Using SevenNet-l3i5 in SevenNet, I search for the biaxial strain in the (001) plane that gives Al4Co15 (P4/mmm) a mean nearest-neighbour distance of 2.4559 Å, with a tolerance of 0.0020 Å. In this workflow I am limited to the settings -3, -2, -1 and 0 %.

I start at −3 %, which gives 2.4236 Å. At this point the result was too low. It is known that stretching a crystal usually moves its atoms apart, so the next run used −1 % and gave 2.4561 Å. That is within the tolerance, so the search stops here.